We searched for the biaxial strain in the (100) plane that brought the in-plane stress of CuW (P4/nmm) to 2.143 GPa, to within 0.500 GPa, using PBEsol calculations in SIESTA. Only a fixed set of settings was available for the simulations: -1.6, -0.8, +0.8 and +1.6 %.

The search began at +1.6 %, which gave 4.410 GPa. The value so far was too high. Since more stretching needs more tensile stress, the next run used +0.8 %, which gave 2.309 GPa. With that, the target of 2.143 GPa was met, and the search stopped.